Finding the strain along [0001] under uniaxial stress that gives SiC (R3m) its target transverse strain

Task for SiC (R3m): tune the strain along [0001] under uniaxial stress until the transverse strain hits −0.09 %, within 0.02 %. All runs use PBEsol in VASP. We can run the calculations only at -2, -1, +1 and +2 %.

Starting point −2 %. Result: 0.21 %.

We know that a crystal that is stretched in one direction usually shrinks across it. With the value too high, the next setting is +1 %, and it returns −0.09 %. The run at +1 % gives −0.09 %, which meets the target of −0.09 %. The search takes two runs.